**Control of the in-plane stress of Ca3Cu2Cl2O4 (I4/mmm) through the biaxial strain in the (001) plane**

Using PBE in VASP 6.6.1, we searched for the biaxial strain in the (001) plane at which Ca3Cu2Cl2O4 (I4/mmm) has an in-plane stress of 1.1 GPa, within 0.2 GPa. Only -1, -0.5, +0.5 and +1 % are available as settings for the runs.

Starting at −0.5 %, we obtain −1.2 GPa. The current result is too low. Because more stretching needs more tensile stress, the search moved to +1 %, which gave 2.3 GPa. The linear estimate is +0.49 %. The nearest setting we can use is +0.5 %. It gives 1.2 GPa. The search stops here, since the result matches 1.1 GPa within the tolerance.